We are looking among 15 films that contain oxygen for one with an electron affinity of 5.015 eV, to within 0.200 eV. Each candidate is calculated separately with PBEsol in VASP.

Before starting, it helps to have the mean nearest-neighbour distance of each candidate at hand. These values come from earlier calculations:

```
candidate	crystal structure	film	mean nearest-neighbour distance (Å)
LaCuSO(100)	P4/nmm	5.9 Å	2.249
Mg3ZnSn2O6(100)	–	13 Å, Sn at the surface	2.087
HfWO4(100)	P4/nmm	3.5 Å	1.976
ScAlO3(001)	Pnma	4.9 Å	1.881
Hf2N2O(100)	C2/m	4.4 Å	2.030
MgO(11-20)	wurtzite	16.5 Å	1.953
BaSrCuO3(010)	Imm2	8.1 Å	2.111
HfTiO4(010)	P2_1/m	3.8 Å	1.851
BaLa2ZrO6(001)	P2_1/c	12.0 Å	2.148
SiGeO4(100)	Cmmm	6.1 Å	1.746
NbNO(001)	P2_1/c	10.2 Å	1.947
ScAlMgO4(11-20)	R3m	8.1 Å	1.899
Li2TaSbO6(11-20)	R-3	7.8 Å	1.919
Y2HfO5(001)	Cmcm	16.1 Å	2.088
VSnO4(100)	Cmmm	6.5 Å	1.881
```

Among films that contain oxygen, a larger mean nearest-neighbour distance mostly goes with a smaller electron affinity, according to earlier results. This tells us where to look first.

1. First up is ScAlO3(001), with a result of 2.819 eV.
2. That is too low, so next we take a crystal with a smaller mean nearest-neighbour distance: SiGeO4(100), whose mean nearest-neighbour distance is 1.746 Å. It gives 5.013 eV.

The result lies within the tolerance, so this crystal is the one we wanted.